# Bulk modulus across crystals of space group Pm: locating a wanted value

The task is to find which of 14 crystals of space group Pm has a bulk modulus of 119 GPa, within 4 GPa. The bulk modulus is calculated for one candidate at a time with PET-MAD-S 1.6 in UPET 0.3.1. We start from the volume per atom of the candidates, taken from earlier calculations and collected in the table below.

| candidate | volume per atom (Å³) |
|---|---|
| AlGaIn8As10 | 27.287 |
| ZnHg3Se2S2 | 26.073 |
| Al3GaSbAs3 | 24.409 |
| ZrHfTi2Si2Ge2 | 16.673 |
| Y2GaBSb4 | 27.300 |
| Al4Ga2In2As5N3 | 18.659 |
| Mg3In3SiGe | 22.731 |
| Mg3Zn5Te8 | 30.365 |
| Al2GaInSb4 | 30.673 |
| Cd4TeSeS2 | 28.490 |
| Si8GeC7 | 11.838 |
| Zr2HfTiSi4 | 16.818 |
| ZrTi3Si3Ge | 15.857 |
| Hf3Ti5Si8 | 15.657 |

To choose the next candidate, the workflow relies on earlier results for crystals of space group Pm: in these, a larger volume per atom mostly comes with a lower bulk modulus.

1. The search begins with Hf3Ti5Si8, whose bulk modulus is 140 GPa.
2. Since the value is too high, we pick Al4Ga2In2As5N3, whose volume per atom is larger at 18.659 Å³. The calculation gives 90 GPa.
3. Drawing a straight line through the last two results, we expect the target near a volume per atom of 16.918 Å³. The closest remaining candidate is Zr2HfTiSi4 at 16.818 Å³, which gives 134 GPa.

The search ends here without a match. Judging from the results so far and the rule that guided the search, the crystal we want should have a volume per atom between 16.818 Å³ and 18.659 Å³, but none of the untried candidates falls in that range. The closest result was that of Zr2HfTiSi4, at 134 GPa.